Calculations with PBE in the unnamed plane-wave code locate the share of As replaced by Sb that brings the volume per atom of AlInAsP (Pmm2) to 25.27 Å³, within 0.20 Å³. The computed data cover only the settings 0, 33.3, 66.7 and 100 %.

Run one, at 0 %, gives 24.79 Å³. With the first run at the end of the range already too low, the remaining candidates lie on one side. Of these, 33.3 % comes next and gives 25.74 Å³. Neither 0 % nor 33.3 %, adjacent among the available settings, gives a result within the tolerance of the target value, although the target of 25.27 Å³ lies between them. The best available is 33.3 %, at 25.74 Å³. The straight line joining the two results meets the target at about 17 %.